Finding the pressure at which CdCu2SnSe4 (I-42m) reaches a given mean nearest-neighbour distance

The task is to determine at which pressure the mean nearest-neighbour distance of CdCu2SnSe4 (I-42m) comes to 2.477 Å within 0.003 Å. Each run is a PET-OMat-S calculation in UPET 0.3.1. We are restricted to the settings 0, 1, 2 and 4 GPa, and no other runs can be performed.

Starting at 0 GPa, we find 2.495 Å. So far the value is too high. Since pressure usually brings the atoms closer together, the next setting should lie on the side that corrects this, and we therefore try 1 GPa, which gives 2.479 Å. The result lies within the tolerance, and the search for 2.477 Å is complete after two runs.